I search 10 crystals of space group Pmm2 for a minimum optical phonon frequency of 34 cm⁻¹, within 1 cm⁻¹. Each candidate gets its own PBE calculation in GPAW 26.7.0.

Earlier calculations give the bulk modulus for each candidate, listed below.

| candidate | bulk modulus (GPa) |
|---|---|
| AlTlAsP | 54.80 |
| GaTlAsP | 54.63 |
| InTlAsP | 48.52 |
| SrCdPCl | 32.32 |
| AlGaSbP | 61.01 |
| SrTi2PbO6 | 57.69 |
| MgCdSeS | 49.82 |
| CaMgAsI | 23.60 |
| GaInSbAs | 47.21 |
| Al4As3P | 71.05 |

The choice follows a trend from earlier results for crystals of space group Pmm2: a higher bulk modulus mostly comes with a higher minimum optical phonon frequency. I start with InTlAsP, which gives 43 cm⁻¹. That is too high, so I take a crystal with a lower bulk modulus next: GaInSbAs, whose bulk modulus is 47.21 GPa. It gives 49 cm⁻¹. Against the rule of thumb, GaInSbAs takes me further from the target. Clearly more than the bulk modulus matters. Since the result lies above the target, I pick SrCdPCl, whose bulk modulus is lower at 32.32 GPa. It gives 34 cm⁻¹. That is within the tolerance, so this is the crystal the search was for.